### Screening crystals of two elements for a target minimum direct gap

We go through 12 crystals of two elements one at a time, computing the minimum direct gap with BLYP in SIESTA 5.4.2, until one lands within 0.100 eV of 0.490 eV. We take structures that were relaxed beforehand with PBEsol, not with the method of these calculations. Known beforehand for all candidates, the mean atomic mass is:

| candidate | structure | mean atomic mass (u) |
|---|---|---|
| Ga2O3 | C2/m | 37.5 |
| SiC | P6_3mc | 20.0 |
| SiGe | R3m | 50.4 |
| Sc2O3 | P-3m1 | 27.6 |
| TiO2 | I4_1/amd | 26.6 |
| SiGe | Pm | 50.4 |
| SiC | R3m | 20.0 |
| SiSn | R3m | 73.4 |
| ZnTe | wurtzite | 96.5 |
| Al4C3 | R-3m | 20.6 |
| Ga2O3 | R-3 | 37.5 |
| B6O | R-3m | 11.6 |

Earlier results for crystals of two elements show that those with a higher mean atomic mass mostly have a smaller minimum direct gap. This guides the choice of candidates. We start with Al4C3 and get 2.260 eV. We need a lower value and turn to SiGe (Pm), with a higher mean atomic mass of 50.4 u. It returns 0.537 eV. The result meets the target of 0.490 eV, so this crystal is the answer.